## In2AsP (R3m): finding the biaxial strain in the (0001) plane that gives the wanted strain normal to the plane

Target: a strain normal to the plane of 1.5 % for In2AsP (R3m), within 0.1 %. To get there, the biaxial strain in the (0001) plane is changed and each run is calculated in UPET with PET-OMAD-S. We can set up runs at -2.4, -1.2, +1.2 and +2.4 % and at no other setting.

Starting at +1.2 %, the calculation gives -0.7 %.
Current value too low. As a crystal that is stretched in a plane usually gets thinner across it, -2.4 % is the setting to try now. It gives 1.5 %.
Close enough to 1.5 %. Stopped after two runs.